Our question concerns MgTe2 (Pa-3): for which biaxial strain in the (111) plane is its density equal to 5.12 g/cm³, within a tolerance of 0.01 g/cm³? We answer it by calculation, using VASP with PBE. It should be kept in mind that runs are possible at -1.5, -0.75, 0, +0.75 and +1.5 % and at no other settings.

Our starting point is 0 %, which gives 5.18 g/cm³. Our result is too high, and we use what is known to decide the next step. As stretching a crystal usually lowers its density, the appropriate setting is +1.5 %. With it we obtain 5.07 g/cm³. The last two runs define a straight line, which crosses the target at approximately +0.82 %. At the nearest available setting, +0.75 %, we obtain 5.12 g/cm³. With this result the target is met within the tolerance. In total the search required three runs.